Among 15 crystals that contain tantalum, which one reaches a formation energy of -1.2148 eV/atom, within 0.1000 eV/atom? We calculate the formation energy with PBE in CP2K 2026.2, candidate by candidate.

Previous calculations already give one property for each candidate. That property is the mean nearest-neighbour distance. The table shows it.

| candidate | structure | mean nearest-neighbour distance (Å) |
|---|---|---|
| Ti4TaNb2Al9 | Pmmm | 2.817 |
| K2NaTaNb2O9 | Pm | 2.069 |
| TaW2Mo2 | Cm | 2.753 |
| ZrTaC2 | P3m1 | 2.271 |
| TaAl3 | I4/mmm | 2.726 |
| TaW7 | C2/m | 2.740 |
| BaSrTa2O6 | Fm-3m | 2.210 |
| Sr2TaBiO6 | I4/m | 2.157 |
| TaVSi2 | Immm | 2.522 |
| TaNb2N3 | R32 | 2.231 |
| Ta3Al4C6 | R-3m | 2.063 |
| TaAlB4 | Pmmm | 1.958 |
| TaNbGa6 | C2/m | 2.708 |
| TaW | Imma | 2.765 |
| Ta3S4 | P6_3/m | 2.476 |

The trend holds within crystals that contain tantalum. Earlier results link a larger mean nearest-neighbour distance to a higher formation energy in most cases. So the mean nearest-neighbour distance guides the choice.

Starting with TaW7, we obtain -0.0542 eV/atom. The result is too high. Ta3S4 has a smaller mean nearest-neighbour distance, namely 2.476 Å. It comes out at -1.0315 eV/atom. Too high. The next choice is TaNb2N3, whose mean nearest-neighbour distance is smaller, at 2.231 Å. Its result is -1.1715 eV/atom. This is the crystal we were looking for. Its result matches the target, -1.2148 eV/atom.